Finding a crystal with a chosen mean nearest-neighbour distance among crystals of three elements

I look for a mean nearest-neighbour distance of 1.973 Å, within 0.030 Å, among 15 crystals of three elements. Each candidate is calculated separately with WC in SIESTA 5.4.2. The mean atomic mass is known in advance for all candidates:

```
candidate  structure  mean atomic mass (u)
ScAlN2         P-4m2                  25.0
WMoN            P2/m                  97.9
Bi2SeO2       I4/mmm                 105.8
Mn3Zn4Pt        Cmmm                  77.7
MgSiO3          C2/m                  20.1
LiBeAs        P4/nmm                  30.3
NiPd2Sb4          Cm                 108.4
HfWO4         Pmn2_1                  71.1
In6AsP5         C222                  76.6
TiPdSi2       P2_1/m                  52.6
ZnPtF6           R-3                  46.8
Mg3CdSe4          Cm                  62.7
ZrHfGe2         Pmmn                 103.7
Cd3TeS2        I-4m2                  88.2
PbSb2O6        P-31m                  60.7
```

Previous results for crystals of three elements link mean atomic mass and mean nearest-neighbour distance. Those with a higher mean atomic mass mostly have a larger mean nearest-neighbour distance, and I choose on that basis.

I begin with HfWO4 and get a mean nearest-neighbour distance of 2.006 Å.

Too high. Moving to a lower mean atomic mass, the next choice is Mg3CdSe4 (62.7 u), which yields 2.600 Å.

The rule of thumb fails for Mg3CdSe4: its result moved away from the target. The mean atomic mass alone is not enough. I continue. To bring the value down, the next crystal needed a lower mean atomic mass. I took MgSiO3, with 20.1 u, and the result was 1.785 Å.

Linear estimate: the target lies near a mean atomic mass of 29.9 u. The closest remaining candidate is LiBeAs (30.3 u), which gives 2.427 Å.

A linear estimate gives a mean atomic mass of about 23.1 u. Among the remaining candidates, ScAlN2 is closest with 25.0 u. It gives 1.973 Å.

This is the crystal I was looking for.